Selection of a crystal by elastic constant C44 from crystals with the rock-salt structure

Which of 12 crystals with the rock-salt structure has an elastic constant C44 of 32.75 GPa, within 2.00 GPa? To answer this, LDA calculations in SIESTA 5.4.2 were run for one candidate at a time. Each candidate's mean nearest-neighbour distance, as obtained in earlier calculations, is given in the following table.

| candidate | mean nearest-neighbour distance (Å) |
|---|---|
| TiP | 2.45 |
| MgS | 2.58 |
| TiGe | 2.55 |
| YSb | 3.03 |
| HgSe | 2.81 |
| ScN | 2.22 |
| CuO | 2.07 |
| TaN | 2.17 |
| CrN | 2.00 |
| MgTe | 2.94 |
| InSb | 3.00 |
| PbO | 2.58 |

For crystals with the rock-salt structure, earlier results indicated that the elastic constant C44 was mostly lower when the mean nearest-neighbour distance was larger. Candidates were picked on that basis.

1. The first candidate was TaN, with a calculated elastic constant C44 of 58.10 GPa.
2. Since the value exceeded the target, TiP was chosen for its larger mean nearest-neighbour distance of 2.45 Å. Its result was 61.65 GPa.
3. TiP did not follow the rule of thumb: its result moved away from the target. Factors besides the mean nearest-neighbour distance played a part, and further candidates were calculated. Since the value exceeded the target, MgS was chosen for its larger mean nearest-neighbour distance of 2.58 Å. Its result was 53.43 GPa.
4. A straight line through the two latest results set the target near a mean nearest-neighbour distance of 2.91 Å, so MgTe, at 2.94 Å, was calculated next. It gave 32.44 GPa.

After four runs, MgTe gave 32.44 GPa, meeting the target of 32.75 GPa.